## The density of crystals that contain lanthanum: selection of a crystal with the wanted value

From 10 crystals that contain lanthanum, a crystal with a density of 6.915 g/cm³, within 0.200 g/cm³, is to be found. Candidates are calculated singly with MACE-MPA-0 in MACE 0.3.16.

Known values of the mean atomic mass for all candidates are as follows.

| candidate | structure | mean atomic mass (u) |
|---|---|---|
| LaYO3 | Pnma | 55.16 |
| LaYSc2O6 | P-3m1 | 41.37 |
| La2ZrZnO6 | Fm-3m | 53.04 |
| LaPdBiSb | P4/nmm | 144.02 |
| Li2LaGa | Heusler | 55.63 |
| LaAl2BiO6 | R32 | 49.78 |
| La4Si3O12 | R-3m | 43.78 |
| KLaHfBiO6 | F-43m | 66.15 |
| LaAlO3 | I4/mcm | 42.78 |
| LaTiPt2 | Heusler | 144.23 |

Earlier results for crystals that contain lanthanum show that those with a higher mean atomic mass mostly have a higher density. This is used to guide the choice of candidates.

For LaTiPt2, the first candidate, the density comes out as 11.766 g/cm³.

Too high. A lower mean atomic mass is chosen next, that of LaAl2BiO6 (49.78 u), which yields 7.372 g/cm³.

The result is too high. LaYSc2O6, whose mean atomic mass is lower at 41.37 u, follows and gives 4.726 g/cm³.

A linear estimate from the last two results places the target near a mean atomic mass of 48.33 u. The closest remaining candidate, La4Si3O12 at 43.78 u, yields 6.557 g/cm³.

No crystal meeting the target of 6.915 g/cm³ was found. The results and the search rule place the required mean atomic mass in the interval from 43.78 u to 49.78 u, and this interval is not reached by any candidate not yet computed. The result closest to it was that of La4Si3O12, with 6.557 g/cm³.